The question for AuCl3 (P2_1/c) is at which pressure its lattice parameter a reaches 6.013 Å, within 0.030 Å. We answer it with r2SCAN+D3(BJ) calculations in VASP. Keep in mind that the calculations can only be done at 0, 2, 4 and 8 GPa.

The first run, at 2 GPa, gives 6.176 Å. So far the result is too high. We know that pressure usually shortens the lattice parameters, so that points to 4 GPa as the next setting. It gives 6.011 Å. Close enough to the target of 6.013 Å, so we are done after two runs.